Screening of crystals with the half-Heusler structure that contain silicon by elastic constant C44

Among 9 crystals with the half-Heusler structure that contain silicon, the one with an elastic constant C44 of 59.4 GPa, within 4.0 GPa, was sought. The elastic constant C44 was calculated for one candidate at a time with PBEsol in GPAW. The following table gives the formation energy of the candidates, taken from earlier calculations.

```
candidate  formation energy (eV/atom)
NiCuSi                         -0.128
VCoSi                          -0.605
HfCoSi                         -0.611
NiSiGe                         -0.304
TiNiSi                         -0.819
LiAlSi                         -0.208
VNiSi                          -0.362
VWSi                            0.569
CoMoSi                         -0.252
```

For crystals with the half-Heusler structure that contain silicon, earlier results indicate that the elastic constant C44 is mostly lower where the formation energy is higher. This was taken into account when the candidates were chosen.

1. The first candidate is CoMoSi, whose elastic constant C44 was calculated as 91.2 GPa.
2. A crystal with a higher formation energy was needed after this high value, and NiCuSi, at -0.128 eV/atom, was calculated, giving 20.3 GPa.
3. A straight line through the last two results indicates a formation energy near -0.196 eV/atom. Among those left, LiAlSi (-0.208 eV/atom) is nearest and gave 59.0 GPa.

This crystal is thus the one that was looked for, and no further candidates were calculated.